### InP (zinc blende): solving for the share of In replaced by Ga that yields a given bulk modulus

The question here is at which share of In replaced by Ga the bulk modulus of InP (zinc blende) reaches 68.9 GPa, within 0.7 GPa. We answer it with PET-OMat-S calculations in UPET 0.3.1. Only the following settings are available for runs: 0, 25, 50, 75 and 100 %.

To begin, we calculate at 100 %. The result is 75.0 GPa.

With the first run at the end of the range already too high, every remaining candidate lies on one side. The workflow picks 75 % and obtains 68.9 GPa.

The result falls within the tolerance, which completes the search.